### Tuning the band gap of Rb2S (antifluorite) by thickness of a film with (111) faces

Task: find the thickness of a film with (111) faces at which Rb2S (antifluorite) has a band gap of 1.868 eV ± 0.010 eV, using PBE+D4 in CP2K. Structures were relaxed beforehand with r2SCAN. Calculations are limited to the settings 4.5, 9, 13.6 and 18.1 Å.

The run at 4.5 Å comes first and returns 1.663 eV.
The first run used an end setting of the range and its result was too low, so only settings on one side remain. The next is 13.6 Å, which gives 1.844 eV.
The target is still not reached after a step in the right direction, so the next run is at 18.1 Å: 1.873 eV.
That meets the target 1.868 eV within the tolerance. Search complete after three runs.

For reference, the following table collects the runs described above in the order in which they were made.

| thickness (Å) | band gap (eV) |
|---|---|
| 4.5 | 1.663 |
| 13.6 | 1.844 |
| 18.1 | 1.873 |